This report tracks a search for the pressure that brings the density of LaMoP3 (Ama2) to 5.874 g/cm³ within 0.060 g/cm³, using PBEsol in GPAW 26.7.0. Only the settings 0, 1, 2 and 4 GPa are available for runs.

The first result, at 0 GPa, is 4.660 g/cm³. So far the result is too low, and pressure raises the density. The search therefore moves to 1 GPa, giving 4.785 g/cm³. The change went the right way but not far enough. Moving on to 2 GPa gives 4.980 g/cm³. Right direction, too short a step. We continue to 4 GPa and get 5.902 g/cm³. The result meets the target of 5.874 g/cm³ within tolerance, and the search is complete.